The target is a volume per atom of 24.25 Å³ for S (P3_121), with a tolerance of 0.06 Å³. Runs with PBE+D4 in CP2K are made at different values of the share of S replaced by Se until it is met. The accessible settings are limited to 0, 33.3, 66.7 and 100 %.

Starting at 66.7 %, the calculation returns 23.52 Å³.

The value so far falls short of the target. To find the direction, a second run is made at 33.3 %, which gives 23.12 Å³.

The last step went the wrong way. The next run is therefore at 100 %, on the other side. It gives 24.27 Å³.

This lies within the tolerance of the target, and the search ends.

The exact target of 24.25 Å³ would correspond to about 99.1 %, by interpolation between the runs.